Determination of the thickness of a film with (110) faces at which CdSe (zinc blende) attains a prescribed electron affinity

The following question is considered: at which thickness of a film with (110) faces is an electron affinity of 3.9 eV obtained for CdSe (zinc blende), within 0.1 eV? It is answered by calculations with PBEsol in GPAW 26.7.0. The settings open to calculation are restricted to 4.3, 8.6, 12.9 and 17.2 Å.

A value of 4.7 eV results from the first run, at 17.2 Å. A value that is too high was obtained in the first run, which used the end point of the range of settings. The remaining settings all lie on one side of it, and 8.6 Å is taken next. It gives 4.3 eV. The last step went in the right direction but not far enough, so the next run is made at 4.3 Å. It gives 3.8 eV. Since this falls within the tolerance, the search is complete, three runs having been made.